We searched 8 crystals of space group P-62m that contain sulfur for a crystal whose elastic constant C13 equals 131 GPa to within 1 GPa, calculating one candidate at a time with MACE-MPA-0 in MACE.

Earlier calculations had given the formation energy of every candidate. These values are collected in the following table.

| candidate | formation energy (eV/atom) |
|---|---|
| Hf3P2S3 | −1.141 |
| Hf3Sb2S3 | −0.971 |
| Sc3CuSe2S3 | −1.188 |
| Sc3CuTe2S3 | −1.019 |
| Hf3As2S3 | −1.100 |
| LiY3Se2S3 | −1.504 |
| Zr6FeS2 | −0.716 |
| Hf3Bi2S3 | −0.828 |

Earlier results for crystals of space group P-62m that contain sulfur showed that those with a higher formation energy mostly had a higher elastic constant C13. This guided the choice of candidates. For Hf3Sb2S3, the first crystal calculated, the result was 40 GPa. Since the value fell short of the target, the next candidate had a higher formation energy. This was Zr6FeS2 (−0.716 eV/atom), which gave 131 GPa. With this result, the crystal that was looked for had been found.